Among 11 crystals of space group I4/m, we look for one with a volume per atom of 12.97 Å³, to within 0.20 Å³. Each candidate is calculated in turn, with LDA in the unnamed plane-wave code. Here are the candidates with their known mean atomic mass:

| candidate | mean atomic mass (u) |
|---|---|
| In2CdSiO6 | 46.6 |
| ZnAl2SiO6 | 24.3 |
| Ca2ZrTiO6 | 31.5 |
| In2SiSnO6 | 47.2 |
| Ca2TaBiO6 | 56.6 |
| TaSn2BiO6 | 72.3 |
| ZnGa2SiO6 | 32.9 |
| Ba2TaBiO6 | 76.1 |
| TiMoPb2O6 | 65.4 |
| ZnIn2SiO6 | 41.9 |
| Sr2TaBiO6 | 66.1 |

For crystals of space group I4/m, earlier results suggest a simple rule: a higher mean atomic mass mostly means a larger volume per atom. We follow it here. We begin with ZnAl2SiO6, which gives 9.73 Å³. Too low, so we move to a higher mean atomic mass and try Ca2TaBiO6 (56.6 u), which gives 13.53 Å³. Drawing a straight line through the two latest results, we expect the target near a mean atomic mass of 51.8 u. We take In2SiSnO6 (47.2 u) and get 10.78 Å³. Let's close this search. Our rule and the runs so far tell us the right crystal should sit between 47.2 u and 56.6 u in mean atomic mass. There is no remaining candidate in that interval. Of everything we computed, Ca2TaBiO6 came closest, with 13.53 Å³.